Looking through sheets that contain oxygen for the required electron affinity

This search covers 10 sheets that contain oxygen. The target is an electron affinity of 1.20 eV, with a tolerance of 0.20 eV, and I calculate the candidates singly with PBE+D3(BJ) in Quantum ESPRESSO 7.5. I start from earlier calculations, which give the band gap for every candidate:

```
candidate	form	band gap (eV)
AgSO3F	2 layers	2.198
MgSn2O3	2 layers	1.465
IO3	single layer	1.970
BiIO	single layer	1.600
K2Pb3C3O9F2	2 layers	3.128
LiClO4	single layer	5.887
CaH2O2	4 layers	3.663
AgNO2	2 layers	1.131
InBrO	2 layers	2.207
SnO2	parallel, O over a deeper O	2.334
```

Earlier results for sheets that contain oxygen show that those with a larger band gap mostly have a smaller electron affinity, and I used this to guide my choice.

1. First I calculated BiIO, and the electron affinity is 4.66 eV.
2. Above target, so the next candidate is CaH2O2, with a larger band gap of 3.663 eV. It gives 1.14 eV.

This crystal is the one that matches the target of 1.20 eV, so the search is complete.